Which of 13 crystals that contain arsenic has a maximum zone-centre phonon frequency without LO shift of 342.05 cm⁻¹, within 8.00 cm⁻¹? The maximum zone-centre phonon frequency without LO shift is calculated with LDA in GPAW, one candidate at a time.

For all candidates the mean atomic mass is known and listed below.

| candidate | structure | mean atomic mass (u) |
|---|---|---|
| WAs | I4_1md | 129 |
| ScGaAsP | R3m | 55 |
| Al4SbAsP2 | P-42m | 46 |
| AlGa2AsP2 | I-4m2 | 51 |
| Ga2SbAs | P-4m2 | 84 |
| GeAs | rock salt | 74 |
| GaIn2As3 | I-4m2 | 87 |
| In2AsP | Pmn2_1 | 84 |
| Al2GaSbAs2 | I-4m2 | 66 |
| GaInSbAs | R3m | 95 |
| In2BAsP2 | I-4m2 | 63 |
| NiAs2 | C2/c | 70 |
| Al2AsP | Pmn2_1 | 40 |

For crystals that contain arsenic, earlier results link a higher mean atomic mass to a lower maximum zone-centre phonon frequency without LO shift in most cases. The choice follows this rule.

Starting with Al2GaSbAs2 gives a maximum zone-centre phonon frequency without LO shift of 371.05 cm⁻¹.

Too high. Next is a crystal with a higher mean atomic mass: NiAs2, at 70 u. It gives 334.67 cm⁻¹.

That is close enough to the target, and this crystal is the one looked for.